For GaInCu2O4 (P-3m1), the biaxial strain in the (0001) plane is varied until the band gap is within 0.004 eV of 0.396 eV. The runs use PBE+D4 in VASP. Only the following settings can be computed: -2.4, -1.2, 0, +1.2 and +2.4 %.

The search begins at -1.2 %, which gives 0.436 eV. A second run at +1.2 % is needed to establish the direction, since the first value is too high. It gives 0.394 eV. With this result the target of 0.396 eV is met within the tolerance, after two runs in total. Exactly 0.396 eV would correspond to about +1.09 %, by interpolation between runs.